### The mean nearest-neighbour distance of BiSbTe3 (single layer) as a function of share of Te replaced by Se: locating a target value

The aim here is to find the share of Te replaced by Se at which the mean nearest-neighbour distance of BiSbTe3 (single layer) comes to 3.02 Å, within 0.01 Å. Each step is a PET-OMAD-S calculation run in UPET 0.3.1. Since calculations could be done at 0, 16.7, 66.7, 83.3 and 100 % only, the question must be answered among these values.

The search opens with a run at 16.7 %, which gives 2.95 Å.

We are below the target, but one result is not enough to fix the direction. A run at 83.3 % gives 2.82 Å.

This went the wrong way, and the next run is therefore at 0 %, on the opposite side, giving 3.02 Å.

We have thus reached 3.02 Å within the tolerance, and the search finishes here.